Which of 13 crystals that contain arsenic has a minimum direct gap of 0.364 eV, within 0.080 eV? We calculate the minimum direct gap with r2SCAN in the unnamed code, one candidate at a time.

Earlier calculations provide the formation energy of all candidates, listed here.

```
candidate             formation energy (eV/atom)
Al2InSbAs2 (P3m1)                         −0.384
In6SbAs2P3 (P31m)                         −0.327
MgGeAsP (I2_12_12_1)                      −0.378
Al3BAsP3 (Pmm2)                           −0.437
Al7As6P (R3m)                             −0.646
AlGa3As2P2 (Cm)                           −0.522
B2SbAs (Pmm2)                              0.165
Al5GaAs6 (P31m)                           −0.596
Sr3Si2As4 (C2/c)                          −1.011
In2BAs3 (Imm2)                            −0.109
Zn2GeSnAs4 (I-4)                          −0.243
Al3SbAsP (Imm2)                           −0.498
ScZnAsSe (R3m)                            −0.959
```

Earlier results for crystals that contain arsenic show that those with a higher formation energy mostly have a smaller minimum direct gap, and we use this to guide the choice. The search begins with ScZnAsSe, for which the minimum direct gap is 2.136 eV. Since the result is above the target, the next candidate should have a higher formation energy. We choose In6SbAs2P3 (−0.327 eV/atom), which gives 0.271 eV. From a straight line through the two most recent results, the target corresponds to a formation energy of about −0.359 eV/atom. The closest remaining crystal is MgGeAsP (−0.378 eV/atom), with a result of 1.646 eV. The outcome of this search is negative. Based on the results in hand and on the rule that steered the choice of candidates, we expected the right crystal to have a formation energy somewhere between −0.378 eV/atom and −0.327 eV/atom. The remaining candidates all lie outside that range, so no further run was set up. Of the crystals computed, In6SbAs2P3 gave the nearest value, 0.271 eV.